The goal is an ionisation energy of 6.654 eV for SiO2 (rutile), within 0.010 eV. We look for the thickness of a film with (001) faces that gives it. The runs use PBE in SIESTA. The catch is that runs exist for 4, 8.1, 12.1 and 16.2 Å and for nothing in between.

We start at 16.2 Å. The result is 6.617 eV.
At the extreme setting used first, the computed value is too low. The remaining settings lie on a single side, and 8.1 Å is taken next. It gives 6.742 eV.
Between 8.1 Å and 16.2 Å the value crosses the target. We try 12.1 Å in that range and get 6.651 eV.
That result falls inside the tolerance. The search ends here, with three runs in total.

Below is the full list of runs. Each row is one run, in the order it was made.

| thickness (Å) | ionisation energy (eV) |
|---|---|
| 16.2 | 6.617 |
| 8.1 | 6.742 |
| 12.1 | 6.651 |